Our task is to find the share of S replaced by Te at which SnS2 (P4_2/nmc) has a mean nearest-neighbour distance of 2.600 Å, within 0.020 Å. Calculations with r2SCAN+D3(BJ), run in the unnamed plane-wave code, will answer it. We can carry out runs at 0, 12.5, 50, 75 and 100 % and at no other settings.

At 100 %, the starting point, the result is 2.781 Å.

Starting at an end of the range gave a value that was too high. That leaves a single direction to search in, and the next choice is 75 %. It yields 2.613 Å. This result lies within the tolerance, which completes the search.